For AlInAs2 (R3m), the pressure is sought that yields a volume per atom of 25.559 Å³, with a tolerance of 0.100 Å³. Answers are obtained from MACE-MPA-0 calculations carried out with MACE 0.3.16. The set of settings at which runs were possible comprises 0, 2, 4 and 8 GPa and no others.

A first calculation is made at 0 GPa, giving 26.285 Å³. The value obtained so far is too high. Since pressure lowers the volume per atom, the next run used 2 GPa, which gave 25.516 Å³. This value lies within the tolerance, and the search therefore ends after two runs.